The task is to find, among 9 crystals that contain platinum, a crystal with a minimum optical phonon frequency of 257 cm⁻¹, within 5 cm⁻¹. Candidates are calculated one at a time with HSEsol in the unnamed plane-wave code.

Previously calculated values of mean nearest-neighbour distance are as follows.

```
candidate	structure	mean nearest-neighbour distance (Å)
PtSiGe	half-Heusler	2.525
CoPtSi	half-Heusler	2.340
PdPtSi	half-Heusler	2.440
Fe2PtSn	F-43m	2.677
Fe3Pt	Cu3Au type	2.646
Co3Pt	Cu3Au type	2.582
PtRu3	Cu3Au type	2.665
Al3Pt	Cu3Au type	2.748
PtRhSi	half-Heusler	2.409
```

As a guide, earlier data on crystals that contain platinum show that the minimum optical phonon frequency is mostly lower for those whose mean nearest-neighbour distance is larger.

1. First, Co3Pt is calculated. Its minimum optical phonon frequency is 162 cm⁻¹.
2. The result is too low. The next candidate, CoPtSi, has a smaller mean nearest-neighbour distance (2.340 Å) and gives 258 cm⁻¹.

This crystal therefore meets the criterion, and the search stops after two runs.